## A screen of crystals that contain gallium for a chosen band gap

Among 10 crystals that contain gallium, we searched for one with a band gap of 4.3 eV, within 0.2 eV, calculating the band gap with r2SCAN in the unnamed code for one candidate at a time.

Prior calculations supplied the mean nearest-neighbour distance for the candidates, which is tabulated as follows.

| candidate | structure | mean nearest-neighbour distance (Å) |
|---|---|---|
| GaInN2 | P4/nmm | 2.092 |
| AlGa2In3As3P3 | P31c | 2.478 |
| AlGaSbP | Pmm2 | 2.469 |
| Al3GaP2N2 | P3m1 | 2.063 |
| ScAl2GaO6 | R3 | 1.897 |
| Ga2In2Bi3As | Pmm2 | 2.717 |
| Ga3Sb2P | Imm2 | 2.464 |
| GaCd2AgSe3S | Cm | 2.438 |
| GaInO3 | R32 | 2.026 |
| Al2GaBSb2As2 | Cm | 2.340 |

Previous results on crystals that contain gallium showed the mean nearest-neighbour distance and the band gap mostly moving in opposite directions, those with a larger mean nearest-neighbour distance having a smaller band gap. This guided the search.

We began with Al2GaBSb2As2, which gave 0.5 eV. This result was too low, so a crystal with a smaller mean nearest-neighbour distance was taken next: ScAl2GaO6, with 1.897 Å, gave 5.3 eV. A straight line through the last two results placed the target at a mean nearest-neighbour distance of about 1.989 Å. Of the remaining candidates, GaInO3 came closest, with 2.026 Å, and gave 2.4 eV. The interval from 1.897 Å to 2.026 Å in mean nearest-neighbour distance was indicated by the results and the search rule as the location of the wanted crystal. No untried candidate lay within it, so the search was closed. The closest computed value was that of ScAl2GaO6, 5.3 eV.